How the lattice parameter c of Zn3HgS4 (Pm) responds to pressure

This search looks for the pressure that brings the lattice parameter c of Zn3HgS4 (Pm) to 6.692 Å. A deviation of up to 0.008 Å is accepted. All runs use PET-MAD-S 1.6+D3(BJ) in UPET 0.3.1. Calculations could be carried out at 0, 1.5, 3, 4.5 and 6 GPa and at no other settings.

A first calculation at 0 GPa returns 6.743 Å. The result so far is too high. It is known that pressure usually shortens the lattice parameters. The next run therefore uses 3 GPa. It gives 6.655 Å. A linear estimate from the last two points puts the target near 1.7 GPa. We run at 1.5 GPa, the closest setting available. The result is 6.697 Å. The result is within the tolerance. No further runs are needed.